The pressure at which the volume per atom of Ag (fcc) reaches 15.08 Å³, within 0.10 Å³, was sought by calculations at the r2SCAN level with the unnamed code. Only the settings 0, 5, 10, 15 and 20 GPa can be used for the runs.

The starting point was 0 GPa, for which 17.28 Å³ was found.

A value that is too high has been obtained up to this point. Since pressure lowers the volume per atom, the setting 5 GPa is selected next, and the result is 16.56 Å³.

Drawing a straight line through the last two points yields about 15.3 GPa for the target. The next run was therefore performed at 15 GPa, giving 15.53 Å³.

A straight line through the last two runs reaches the target at about 19.4 GPa. The nearest available setting, 20 GPa, was used next and gave 15.14 Å³.

The target of 15.08 Å³ is thus met within the tolerance, and the search is ended after four runs.